# Screening crystals that contain titanium for a target elastic constant C33

Which of these 13 crystals that contain titanium comes to an elastic constant C33 of 408.9 GPa within 20.0 GPa? Candidates are taken one at a time, with PET-MAD-S 1.6 calculations in UPET.

For each candidate, the formation energy from previous calculations is listed below.

```
candidate	structure	formation energy (eV/atom)
TiNbN2	P-3m1	-1.6438
ZrTiN2	P4/mmm	-1.9086
TiWN	P31m	-0.9460
HfTi3As3C	R3m	-0.9082
MgTiCu2Te4	I-4	-0.5219
TiTaAlRh	P4mm	-0.4529
TiTa2NbN4	R3m	-1.2990
TiCu2HgTe4	I-42m	-0.3230
TiMoC	P31m	-0.5826
TiSn2N4	I-42d	-0.3775
TiNb2AlC2	P6_3/mmc	-0.7963
Ti3Nb2V2N7	R3m	-1.5183
Ti4SiC3	P6_3/mmc	-0.9941
```

As a guide: in earlier results for crystals that contain titanium, a higher formation energy usually came with a lower elastic constant C33.

A first run on TiTa2NbN4 returns an elastic constant C33 of 365.8 GPa.

Below target, hence a candidate with a lower formation energy: Ti3Nb2V2N7, with -1.5183 eV/atom, giving 398.5 GPa.

This is the crystal we were looking for, so the search stops here.